The aim is to find, among 10 crystals that contain nickel, one with a volume per atom of 12.08 Å³ within 0.20 Å³. Candidates are calculated one by one using PBE in VASP.

The table below gives the known mean atomic mass of every candidate.

```
candidate,structure,mean atomic mass (u)
Tm2Ga2Ni15,R-3m,71.46
Y2NiSiO6,P4/mmm,36.06
NiRu3Si8,Pm-3m,48.88
Nb3Ni20B6,Fm-3m,52.33
Nb6Mn3Ni3C2,Imm2,65.88
HfAlNi6,P4/mmm,69.70
LiNi2Si3,I4_1/amd,34.76
Fe2Ni4CuPt,P2/m,75.64
NdNi2As2,P4/nmm,82.29
NiAgW2,Pmmm,133.56
```

The search draws on a trend seen in earlier results for crystals that contain nickel, where a higher mean atomic mass mostly comes with a larger volume per atom.

The search starts with Nb3Ni20B6. Its volume per atom comes out at 10.23 Å³.

As the value falls short of the target, a crystal with a higher mean atomic mass is chosen next. This is Fe2Ni4CuPt, at 75.64 u, and the result is 12.03 Å³.

The result for Fe2Ni4CuPt, 12.03 Å³, lies close enough to 12.08 Å³, and the search ends after two runs.